Finding the biaxial strain in the (10-10) plane that gives RbLaS2 (R-3m) a set in-plane stress

This section looks at the in-plane stress of RbLaS2 (R-3m). We look for the biaxial strain in the (10-10) plane where it equals -0.763 GPa, within 0.100 GPa. All runs use PET-OMAD-S in UPET. The runs are limited to -2.4, -1.2, +1.2 and +2.4 %.

The first result, at +2.4 %, is 1.358 GPa. The value so far is too high. We know that more stretching needs more tensile stress. So the next run used +1.2 %. It gave 0.679 GPa. From the last two runs, a straight line puts the target near -1.3 %. We use -1.2 %, which is nearest. This gives -0.746 GPa. That is close enough to the target of -0.763 GPa. The search stops here.